The goal is to find, among 9 films with (110) faces, one with an ionisation energy of 7.0 eV to within 0.1 eV. We compute the ionisation energy candidate by candidate, using PBE0@PBE in GPAW 26.7.0. For the structures, we used ones already relaxed with PBEsol, a separate method from the one used here.

We can write down the band gap for each candidate, since earlier calculations already give it:

| candidate | crystal structure | film | band gap (eV) |
|---|---|---|---|
| In2TeS(110) | Pmn2_1 | 7.8 Å | 1.919 |
| MgCdTe2(110) | I-42d | 6.9 Å | 3.308 |
| GaP(110) | zinc blende | 7.7 Å | 2.527 |
| Pb3SeS2(110) | I4/mmm | 9.0 Å | 1.976 |
| Cs2PtBr6(110) | Fm-3m | 3.8 Å | 3.701 |
| ZnTe(110) | zinc blende | 13.0 Å | 3.287 |
| BaZnF4(110) | Cmc2_1 | 8.0 Å | 7.738 |
| MgCdSe2(110) | I-42d | 12.7 Å | 3.474 |
| AlN(110) | rock salt | 11.5 Å | 3.119 |

Earlier results for films with (110) faces show that those with a larger band gap mostly have a higher ionisation energy, so we use that to choose.

Starting with In2TeS(110), we get an ionisation energy of 6.1 eV. Below the target. Next is MgCdTe2(110), whose band gap is larger at 3.308 eV, giving 6.3 eV. The result lies below the target. The next candidate therefore has a larger band gap, namely Cs2PtBr6(110) at 3.701 eV, and gives 7.5 eV. A linear estimate from the last two results suggests a band gap of roughly 3.537 eV. The nearest remaining candidate is MgCdSe2(110), with 3.474 eV, and it gives 7.0 eV. This is the crystal that meets 7.0 eV, and we stop.